Finding the pressure at which Ti2Ta3NbC6 (C2) reaches a chosen lattice parameter a

For Ti2Ta3NbC6 (C2), we look for the pressure that brings the lattice parameter a to 5.43 Å, allowing a tolerance of 0.01 Å. Each run is a calculation with PBE in Quantum ESPRESSO. It is worth stating the constraint explicitly: the only settings available for runs are 0, 5, 10 and 20 GPa.

The first run, at 5 GPa, gives 5.40 Å. The value so far is too low. Since pressure usually shortens the lattice parameters, the next setting should lie on the side this indicates, and so we take 0 GPa, which gives 5.43 Å. With this the target of 5.43 Å is reached within the tolerance, and the search ends after two runs.